### Finding the strain along [001] under uniaxial stress that gives ZrHfNb2O8 (Pm) the uniaxial stress we want

To find the strain along [001] under uniaxial stress at which the uniaxial stress of ZrHfNb2O8 (Pm) comes to -1.2 GPa (within 0.2 GPa), I did a series of PBEsol calculations with VASP. Runs are possible at -1.5, -0.75, +0.75 and +1.5 % and at no setting in between.

First I tried -1.5 % and got -2.5 GPa. With the current value too low, and given that more stretching needs more tensile stress, the sensible next step was -0.75 %. It produced -1.3 GPa. That was close enough, so the search ended after two runs.